Search of films that contain germanium for a wanted ionisation energy

Which of these 12 films that contain germanium has an ionisation energy of 6.3 eV, give or take 0.1 eV? One candidate at a time, PBEsol calculations in VASP answer that. Here is the mean nearest-neighbour distance for each candidate, taken from earlier calculations:

| candidate | crystal structure | film | mean nearest-neighbour distance (Å) |
|---|---|---|---|
| Ag2GeS3(100) | Cmc2_1 | 17.5 Å | 2.2954 |
| TiGeO4(010) | Cmmm | 12.9 Å | 1.8645 |
| Ti2Pt2SiGe(11-20) | R3m | 8.3 Å | 2.4705 |
| MgGeN2(100) | Pna2_1 | 11.0 Å | 1.8658 |
| SiGe2Pb(11-20) | P3m1 | 4.2 Å | 2.4389 |
| GeSn2Te2Se(11-20) | P3m1 | 4.3 Å | 2.7481 |
| GeSnTeSe(11-20) | R3m | 6.3 Å | 2.6392 |
| SiGeO4(001) | P-42_1m | 16.8 Å | 1.7973 |
| PbGeO3(001) | C2/m | 6.7 Å | 1.9539 |
| GeSn2N4(010) | P2_1/m | 8.3 Å | 1.9004 |
| CaLi2GeO4(100) | I-42m | 7.7 Å | 1.8686 |
| Al2Ga2GeO8(001) | C2/m | 15.2 Å | 1.8251 |

Going by earlier results for films that contain germanium, those with a larger mean nearest-neighbour distance mostly have a lower ionisation energy. This guides which one to try.

The first candidate is GeSn2N4(010), and its ionisation energy comes out as 5.7 eV. With the last result too low, SiGeO4(001) follows (mean nearest-neighbour distance 1.7973 Å, which is smaller), and it gives 6.3 eV. This crystal matches 6.3 eV within tolerance, which ends the search.